Searching crystals of two elements for a chosen Fermi velocity

We look for a crystal among 13 crystals of two elements whose Fermi velocity is 2.488 ×10⁵ m/s, within 0.300 ×10⁵ m/s. The Fermi velocity is calculated with PBEsol, using FLEUR MaX-R8.1, for one candidate after the other.

The following table shows the known mean atomic mass of each candidate.

```
candidate	mean atomic mass (u)
Ni3Si (Cu3Au type)	51.04
NbNi (WC type)	75.80
NaCd (CsCl type)	67.70
IrRu (P4/mmm)	146.64
Co3Ni (P-6m2)	58.87
MgPb (Pmma)	115.75
AlFe (CsCl type)	41.41
InNi3 (Pmmm)	72.72
Ni3Cu (P-6m2)	59.91
AlW (Imma)	105.41
InCu3 (P-3m1)	76.36
NiSi (Pmmn)	43.39
VN (WC type)	32.47
```

For crystals of two elements, a higher mean atomic mass has mostly gone together with a higher Fermi velocity in earlier results, and this helps us decide which candidate to try.

The search starts with NiSi, which gives 5.860 ×10⁵ m/s.

Since the result is above the target, we look for a lower mean atomic mass. VN, at 32.47 u, gives 2.538 ×10⁵ m/s.

This crystal is the one we were looking for, so the search ends after two runs.